Longitudinal speed of sound across crystals that contain iron: locating a wanted value

Our target is a longitudinal speed of sound of 7.8 km/s, with a tolerance of 0.1 km/s, somewhere among 15 crystals that contain iron. We calculate the candidates one by one with PET-OMat-S in UPET 0.3.1.

Earlier calculations give the volume per atom of each candidate, listed in the table below.

```
candidate	structure	volume per atom (Å³)
ZnFeTe2	P-3m1	20.200
FeCuBC	Amm2	8.468
FeNiPdRh	Pmmm	13.231
HfFe2MoSb2	R3m	17.811
FePdPt2	P4/mmm	14.799
MnFeNi6	Fm-3m	11.151
MnFeNi3Pt3	P-4m2	13.196
Al3Fe2Ni3	Amm2	11.832
Fe6CoPd	Amm2	12.252
FeCo8Se3S5	I4mm	14.876
Nb7Fe6	R-3m	14.803
TaFeNiPt	P4mm	14.115
MnFePdPt	Pmmm	14.380
Fe3CoB4	Pc	7.936
GaFe2P	P2_1	11.767
```

The search is guided by a trend seen in earlier results for crystals that contain iron. Those with a larger volume per atom mostly have a lower longitudinal speed of sound.

We start with Al3Fe2Ni3, which gives 6.2 km/s. Too low, so we choose a smaller volume per atom. The next candidate is Fe3CoB4 (7.936 Å³), which gives 7.8 km/s. That settles it after two runs: this crystal is the one we were looking for.